Finding the strain along [001] under uniaxial stress at which CdS (zinc blende) reaches a target uniaxial stress

We look for the strain along [001] under uniaxial stress that brings the uniaxial stress of CdS (zinc blende) to -0.71 GPa (tolerance 0.08 GPa), using PW91 in Quantum ESPRESSO. Runs are possible only at -3, -1.5, +1.5 and +3 %.

A run at +1.5 % opens the search with 0.47 GPa. With the value too high, the search turns to -1.5 %, because more stretching needs more tensile stress. The run gives -0.36 GPa. The linear estimate from the last two runs is about -2.8 %. We run at -3 %, the closest available setting, and get -0.72 GPa. With this result inside the tolerance, the search ends. It takes three runs in all.